A longitudinal speed of sound of 6.00 km/s, within 0.05 km/s, is looked for among 8 crystals that contain tantalum. Candidates are calculated singly with PET-OMat-S in UPET.

The mean atomic mass is already known for each candidate and is listed below.

```
candidate   structure  mean atomic mass (u)
Ta2MnFeO8          Cm                  50.1
TiTaSi2Ge2       F222                  71.7
TaVN             P3m1                  82.0
Ta2W4Mo          R-3m                 170.5
TaNbCN         P4/mmm                  75.0
Ta3IrO8          P2/m                  71.9
Li2TaSbO6          R3                  41.3
TaCoIrRu         Pmmm                 133.3
```

Previous calculations on crystals that contain tantalum mostly show a lower longitudinal speed of sound for those with a higher mean atomic mass. The search was guided accordingly. The search is started with Ta3IrO8. Its longitudinal speed of sound is found to be 5.77 km/s. The value lies below the target, and a candidate with a lower mean atomic mass is taken: Ta2MnFeO8 (50.1 u), which gives 6.14 km/s. Following a straight line through the last two results, a mean atomic mass of about 58.3 u should fit. TiTaSi2Ge2, with 71.7 u, is the nearest remaining and gives 6.02 km/s. With this, the sought crystal is found, and no further candidates were calculated.